This section searches for the share of Se replaced by S at which GaSe (single layer) has a maximum zone-centre vibration frequency of 333 cm⁻¹, within 3 cm⁻¹. The runs use PBE in GPAW 26.7.0. No values are stored for settings other than 0, 33.3, 50, 83.3 and 100 %.

The search opens with a run at 100 %, which gives 358 cm⁻¹. A first run at the edge of the range gave a value that was too high. Because settings remain on one side only, 50 % is tried next. It gives 332 cm⁻¹. This is within the tolerance, so the search ends here. By interpolation, the setting for exactly 333 cm⁻¹ is about 51.9 %.